Among 11 crystals of space group Cm, I searched for a density of 10.11 g/cm³ within 0.20 g/cm³, running rev-vdW-DF2 in CP2K for one candidate at a time.

Candidates with their known mean atomic mass:

| candidate | mean atomic mass (u) |
|---|---|
| NbWSe2S2 | 83.1 |
| ZrW3Si4Ge | 92.0 |
| Ti2W2SeS7 | 63.9 |
| YAl2In3N6 | 47.6 |
| Zr3W3C5 | 80.5 |
| In2B2AsN3 | 46.0 |
| In2B2PN3 | 40.5 |
| NbReSe2S2 | 83.5 |
| TaNbSe2S2 | 82.7 |
| In2B2SbN3 | 51.9 |
| Ta2NbWMo2C3N3 | 75.7 |

For crystals of space group Cm, previous results show a trend: higher mean atomic mass, mostly higher density. The choice of candidates follows it.

Starting with YAl2In3N6, the density comes out as 5.50 g/cm³.

Below target, so the next candidate has a higher mean atomic mass: NbWSe2S2 at 83.1 u. It gives 6.91 g/cm³.

The result is too low. ZrW3Si4Ge, whose mean atomic mass is 92.0 u and so higher, gives 10.03 g/cm³.

That is close enough to 10.11 g/cm³ to be within the tolerance, so this crystal is the one sought.